At which pressure does the onset of strong absorption of Mg2C3 (Pnnm) come to 2.994 eV, within 0.009 eV? I settle this with PBEsol calculations in VASP. The set of settings I can compute is fixed to 0, 3, 6 and 12 GPa, and no other setting can be checked.

At 3 GPa, the first calculation yields 2.953 eV. The value is too low, but I do not yet know the direction. At 0 GPa, I obtain 2.920 eV.

Drawing a straight line through the last two runs puts the target at roughly 6.7 GPa. I take 6 GPa, the nearest available, and get 2.978 eV. The value moved toward the target without reaching it, so I continue to 12 GPa. It gives 3.021 eV. No available setting meets the tolerance. The target of 2.994 eV lies between the results for 6 GPa and 12 GPa, which are neighbouring settings, but neither result is close enough. The closer of the two is 6 GPa, at 2.978 eV. A straight line between the two results reaches 2.994 eV at about 8.2 GPa.